# Crystals that contain sodium screened for a given formation energy

This search went through 12 crystals that contain sodium to find one with a formation energy of −0.715 eV/atom, within 0.080 eV/atom, with the formation energy obtained for each candidate in turn from PBE calculations in the unnamed plane-wave code.

For each candidate, the mean nearest-neighbour distance was available from previous calculations. These values are listed here.

| candidate | structure | mean nearest-neighbour distance (Å) |
|---|---|---|
| NaNbH3O | P-1 | 1.9616 |
| NaLi2Bi3S6 | C2/m | 2.7756 |
| NaScBi2Sb2 | Pm | 3.1496 |
| NaInSnO4 | Pmc2_1 | 2.1351 |
| Na4CrPtF12 | R-3m | 2.0661 |
| Na3SbSe3S | R3m | 2.6181 |
| Na2Au | I4/mcm | 2.9995 |
| NaZr2HO5 | Cm | 1.8285 |
| Na4MgTe2Cl2 | I4/mmm | 2.7964 |
| Na4GeCS6 | Cm | 2.2367 |
| NaLiMgMn3O8 | R3m | 1.9371 |
| NaWH3O | P-1 | 1.9071 |

Earlier results for crystals that contain sodium showed that those with a larger mean nearest-neighbour distance mostly had a higher formation energy, and this guided the choice of candidates.

NaScBi2Sb2 was taken first, and its formation energy came out at −0.305 eV/atom. With the result too high, we chose Na2Au, whose mean nearest-neighbour distance of 2.9995 Å was smaller. Its calculation gave −0.283 eV/atom. Against expectation from the rule of thumb, the value for Na2Au moved away from the target, so other factors besides mean nearest-neighbour distance played a part. The search was continued. With the result too high, we chose NaLi2Bi3S6, whose mean nearest-neighbour distance of 2.7756 Å was smaller. Its calculation gave −0.750 eV/atom. That result matched −0.715 eV/atom within the tolerance, so the search stopped after three runs.